# Setting the mean nearest-neighbour distance of BaTi2PbO6 (P4/mmm) by way of the pressure

The aim is to find the pressure at which BaTi2PbO6 (P4/mmm) has a mean nearest-neighbour distance of 2.097 Å, to within 0.002 Å. The runs use PBEsol in VASP. The choice is limited to 0, 5, 10 and 15 GPa. Settings in between can't be run.

A first run at 0 GPa comes out at 2.130 Å.

The value so far is too high. Since pressure usually brings the atoms closer together, the next setting to try is 10 GPa. It gives 2.097 Å. This meets the target, and we stop.